Locating a crystal with a chosen maximum zone-centre phonon frequency without LO shift among crystals of four elements

Using r2SCAN in the unnamed plane-wave code, we went through 11 crystals of four elements one candidate at a time, looking for one with a maximum zone-centre phonon frequency without LO shift of 829.46 cm⁻¹, within 20.00 cm⁻¹. The mean atomic mass is already known for every candidate and is listed below.

| candidate | structure | mean atomic mass (u) |
|---|---|---|
| Sr2ScNbO6 | Fm-3m | 40.91 |
| La2InFeO6 | R-3 | 54.45 |
| Al2Ga2Sb3As | R3m | 79.20 |
| Ga5AsP3N | R3m | 53.05 |
| AlGa2InSb4 | P3m1 | 96.04 |
| Al2GaInO6 | Cm | 33.45 |
| Ca2TiPbO6 | P4/mmm | 43.12 |
| Cu3AsSe3S | R3m | 66.82 |
| KLaSn2O6 | P4/mmm | 51.14 |
| Zr2TaC2N | P-3m1 | 66.90 |
| La2TiInO6 | R-3 | 53.65 |

Among crystals of four elements, a higher mean atomic mass has mostly gone together with a lower maximum zone-centre phonon frequency without LO shift in earlier results. This trend guides which candidate we try next.

1. For Zr2TaC2N, the first candidate, we obtain 635.73 cm⁻¹.
2. Since the value is too low, the next candidate should have a lower mean atomic mass. We chose KLaSn2O6, with 51.14 u, and found 759.65 cm⁻¹.
3. From a linear estimate based on the last two results, the target corresponds to a mean atomic mass near 42.26 u. The closest remaining candidate is Ca2TiPbO6 (43.12 u), which yields 825.92 cm⁻¹.

This is within the tolerance of the target value, so this crystal is the one we were looking for, found after three runs.